Among 13 crystals that contain hafnium, the aim is to find one with a formation energy of -0.536 eV/atom, within 0.100 eV/atom, calculating one candidate at a time with PBEsol in VASP.

For each candidate, the mean nearest-neighbour distance is already known from earlier calculations and is given in the following table.

```
candidate	structure	mean nearest-neighbour distance (Å)
Hf3Ta3C4	P3m1	2.1887
Zr6HfRuN8	P2/m	2.2194
Hf2MoN3	I4/mmm	2.1620
HfTiW2N4O4	Cm	1.9049
HfF2	I4/mmm	2.2816
HfCu	R-3m	2.7464
BaCaHf2O6	Pmm2	2.1472
HfSeO	half-Heusler	2.5482
HfO2	P4_2/mnm	2.0757
HfTiTaSi6	P2	2.5766
HfW4CN4	R3m	2.1513
HfSnO4	P-42_1m	2.0663
Hf3SnSe8	P2	2.6075
```

Within crystals that contain hafnium, earlier results show that the formation energy is mostly higher where the mean nearest-neighbour distance is larger. This tendency guides the selection.

First, HfCu is calculated, giving a formation energy of 0.175 eV/atom. Too high a result points to a smaller mean nearest-neighbour distance, and HfTiTaSi6, at 2.5766 Å, is calculated next, yielding -0.614 eV/atom. Here the tolerance is met, and this crystal is the one that was looked for.